The task is to find, among 12 crystals that contain iodine, a crystal whose effective hole mass is 1.90 mₑ. A deviation of 0.07 mₑ is allowed. The calculations use PBEsol in VASP, one crystal after another.

Each candidate's minimum direct gap is known from earlier calculations and is shown in the table.

```
candidate   structure  minimum direct gap (eV)
K2Na3I5        I4/mmm                      3.5
InTl2I3          Cmmm                      1.2
Cs2IBr         P4/mmm                      4.0
TaCu3As2I2       Cmm2                      0.8
K4HI3          P4/mmm                      3.4
Na3LiICl3         R3m                      2.7
K2SI3Br3          R3m                      0.9
MgGaSe2I         P2/m                      0.6
Cs2SnI3Cl3        R3m                      0.8
NaIBr2O2         Cmcm                      2.1
Rb2SI3Cl3         R3m                      1.2
Hg3PIO4         P2_13                      1.8
```

To choose, we look at earlier results for crystals that contain iodine. There, a larger effective hole mass mostly goes with a larger minimum direct gap. First we calculate InTl2I3. This gives 0.32 mₑ. The value is below the target. The next candidate should have a larger minimum direct gap. We take NaIBr2O2, whose minimum direct gap is 2.1 eV. The result is 1.86 mₑ. The search ends here, since this crystal is the one we looked for.